## Searching films with (11-20) faces for a wanted ionisation energy

The question was which of 10 films with (11-20) faces had an ionisation energy of 6.333 eV, within 0.070 eV. We calculated the ionisation energy one candidate at a time, with PBEsol in Quantum ESPRESSO. Each candidate had a band gap from previous calculations. These values are listed below.

```
candidate	crystal structure	film	band gap (eV)
SnGeSiC(11-20)	P3m1	7.4 Å	0.3
Ca2BrN(11-20)	R-3m	3.7 Å	1.1
ZnHgSe2(11-20)	P3m1	8.3 Å	1.2
Li2TaNbO6(11-20)	R-3	7.7 Å	2.8
BaCaF4(11-20)	R-3m	6.2 Å	5.4
AlGa2Sb2P(11-20)	P3m1	8.4 Å	0.7
GaIn2N3(11-20)	P3m1	3.4 Å	1.3
Ga2In2SbAs3(11-20)	R3m	10.6 Å	0.6
NaAlO2(11-20)	R-3m	5.7 Å	3.7
Al4AsP3(11-20)	R3m	5.9 Å	0.3
```

The choice followed earlier results for films with (11-20) faces. In these, the ionisation energy was mostly higher where the band gap was larger. First came Ca2BrN(11-20). Its ionisation energy was 2.980 eV. Too low. The next candidate needed a larger band gap. BaCaF4(11-20) had 5.4 eV and gave 6.288 eV. This crystal met the target of 6.333 eV. The search ended.